## Which share of Mg replaced by Li brings the bulk modulus of Mg (hcp) to a set value?

Which share of Mg replaced by Li gives Mg (hcp) a bulk modulus of 14.87 GPa, to within 0.80 GPa? Runs with PET-OMAD-S in UPET 0.3.1 settle the question. You can run the calculation only at 0, 12.5, 62.5, 87.5 and 100 %.

Run one uses 62.5 % and returns 21.81 GPa.

This lies too high. To learn which way the value moves, a second run at 87.5 % follows, giving 14.89 GPa. With this result the search is complete.